For NaMgP (P6_3mc), the share of P replaced by Sb is varied until the lattice parameter b is within 0.040 Å of 8.020 Å. The runs use r2SCAN in the unnamed code. Results can be obtained for 0, 25, 50, 75 and 100 %, and for no setting in between or beyond.

Starting at 25 %, the result is 7.634 Å. The result lies below the target. With only one run the trend is unknown, so 75 % is tried next and gives 8.037 Å. This is within the tolerance, and the search ends here. Interpolated between the runs, the setting for exactly 8.020 Å is about 72.9 %.